For As4Se3S3 (single layer), the question is which biaxial strain in its plane gives a band gap of 0.83 eV, to within 0.01 eV. It is answered with PBE calculations in GPAW. Runs can be performed only at -1, 0, +1 and +2 %.

Starting at 0 % gives 0.89 eV.

Too high, but a single run cannot show which way to go. A second run at +2 % gives 0.76 eV.

A linear estimate from the last two runs puts the target near +0.9 %. The closest setting available, +1 %, gives 0.83 eV.

That is close enough to 0.83 eV, and the search finishes here.